Screening crystals that contain gallium by longitudinal speed of sound

We search 14 crystals that contain gallium for a longitudinal speed of sound of 7.8 km/s, allowing 0.2 km/s. One candidate at a time is calculated with PET-MAD-S 1.6 in UPET. Earlier calculations give the volume per atom of each candidate:

| candidate | structure | volume per atom (Å³) |
|---|---|---|
| GaInBiAs | P-4m2 | 30.15 |
| Ga3AsPN | Imm2 | 17.66 |
| Al3Ga5P4N4 | P1 | 15.13 |
| AlGa2Sb3 | P3m1 | 29.12 |
| Al3GaPd4 | R3 | 14.49 |
| Sc2AlGaN4 | Cm | 10.14 |
| Y4GaN5 | R3m | 16.93 |
| AlGaBP3 | Imm2 | 17.25 |
| Al2Ga3InN6 | P31m | 11.63 |
| AlGaS3 | C2/m | 18.98 |
| AlGa4Sb5 | R3m | 29.03 |
| AlGa2SbP2 | Cm | 22.89 |
| Th3AlGa2Rh3 | Amm2 | 20.40 |
| Na3LiGa4S8 | P-4 | 22.35 |

Earlier results for crystals that contain gallium show that those with a larger volume per atom mostly have a lower longitudinal speed of sound. This guides the choice of the next candidate.

The first candidate is GaInBiAs, with a longitudinal speed of sound of 3.5 km/s.

The result is too low. With a smaller volume per atom of 14.49 Å³, Al3GaPd4 is next and gives 5.2 km/s.

Below the target: the next choice is Sc2AlGaN4, with a smaller volume per atom of 10.14 Å³, giving 9.0 km/s.

Joining the last two results by a straight line gives a volume per atom of about 11.51 Å³. Among those left, Al2Ga3InN6, at 11.63 Å³, is nearest. Its result is 7.7 km/s.

This is the crystal sought. It was found after four runs.